At which biaxial strain in the (111) plane does the Fermi velocity of Ti (fcc) reach 3.318 ×10⁵ m/s, within 0.006 ×10⁵ m/s? We answer this with PBE calculations in SIESTA. Runs can be performed at -0.8, 0, +0.8 and +1.6 %, but not at any intermediate setting.

Our first run is at 0 % and gives 3.364 ×10⁵ m/s. This is too high, and one run does not show which way to go, so we try +0.8 %, which gives 3.318 ×10⁵ m/s. This lies within the tolerance, which completes the search.